The question addressed here is at which share of I replaced by Br the mean nearest-neighbour distance of RbI (rock salt) reaches 3.67 Å, within 0.01 Å, and it is answered by optB88-vdW calculations in CP2K 2026.2. Calculations are available only at 0, 25, 50, 75 and 100 %, so the answer can be given only in terms of these settings.

Starting at 100 %, the first run returns 3.44 Å. With the first run at one end of the range producing a value that was too low, only settings lying on one side were left to examine. Of these, 50 % came next, and the result was 3.57 Å. A linear estimate based on the last two runs puts the target near 12 %. Since the closest setting available is 0 %, the run is made there, with a result of 3.67 Å. This lies within the tolerance of the target, and the search therefore ends here.

All of the calculations mentioned in this section are gathered in the following table, which preserves the order in which they were made.

| share replaced (%) | mean nearest-neighbour distance (Å) |
|---|---|
| 100 | 3.44 |
| 50 | 3.57 |
| 0 | 3.67 |